## A target electron affinity among single layers

The task is to find, among 11 single layers, one with an electron affinity of 5.22 eV, give or take 0.20 eV. Each candidate is calculated in turn with WC in GPAW.

Each candidate's band gap is already known from past calculations. The table gathers them in one place.

\begin{tabular}{lr}
\hline
candidate & band gap (eV) \\
\hline
K2O & 0.7 \\
CsF & 4.5 \\
GeO & 2.1 \\
RbF & 4.9 \\
PdSe2 & 1.4 \\
Sn2SeS & 0.8 \\
Ga6TeSe3S2 & 2.2 \\
Sb2S3 & 0.6 \\
Tl2O & 0.7 \\
ZrPtS4 & 0.7 \\
KF & 5.3 \\
\hline
\end{tabular}

The choice of candidates draws on a trend seen in single layers. There, a larger band gap mostly goes with a smaller electron affinity.

We start with PdSe2. The calculation gives 4.01 eV. The result is too low. The next pick is Sb2S3, with a smaller band gap of 0.6 eV. It returns 5.18 eV. This crystal matches 5.22 eV closely enough. The search is over.